Solution: choosing one of the crystals with the half-Heusler structure by its density of states near the Fermi level

The task is to pick from 8 crystals with the half-Heusler structure one whose density of states near the Fermi level is 0.472 states/eV per atom, to within 0.040 states/eV per atom. I run rev-vdW-DF2 calculations in CP2K for one candidate after another.

Earlier calculations give the volume per atom of each candidate, as listed below.

| candidate | volume per atom (Å³) |
|---|---|
| VRuSi | 15.5 |
| PdPtSi | 15.6 |
| LuPtBi | 24.7 |
| NbRuSi | 17.2 |
| RuWSi | 16.4 |
| AlCuIr | 15.4 |
| AlCuAg | 17.3 |
| RuMoSi | 16.3 |

Earlier results for crystals with the half-Heusler structure show that those with a larger volume per atom mostly have a lower density of states near the Fermi level. I use this to choose the next candidate. I start with VRuSi, whose density of states near the Fermi level comes out as 1.551 states/eV per atom. The value is too high, so the next candidate is LuPtBi, with a larger volume per atom of 24.7 Å³. It yields 0.078 states/eV per atom. The result is below the target. Next I try AlCuAg, whose volume per atom is smaller (17.3 Å³), and obtain 0.398 states/eV per atom. A linear estimate from the last two results gives a volume per atom of about 15.6 Å³. The closest remaining candidate is PdPtSi (15.6 Å³), which yields 0.469 states/eV per atom. This crystal is the answer, and I need no further candidates.